Aim: to find the thickness of a film with (11-20) faces at which the mean nearest-neighbour distance of PdTe (NiAs type) reaches 2.725 Å, within 0.002 Å. Method: r2SCAN calculations in the unnamed code. Only the settings 6.2, 8.3, 10.4 and 12.5 Å are available for the calculations.

The first run is made at 6.2 Å and gives 2.682 Å.

Since the result at the extreme setting was already too low, the search continues on the one remaining side with 10.4 Å, which gives 2.703 Å.

The change was in the right sense but too small. A run further along, at 12.5 Å, yields 2.726 Å.

That lies within the tolerance, and no further runs are needed.

The runs described above are listed below in the order in which they were carried out.

```
thickness (Å)  mean nearest-neighbour distance (Å)
6.2                                          2.682
10.4                                         2.703
12.5                                         2.726
```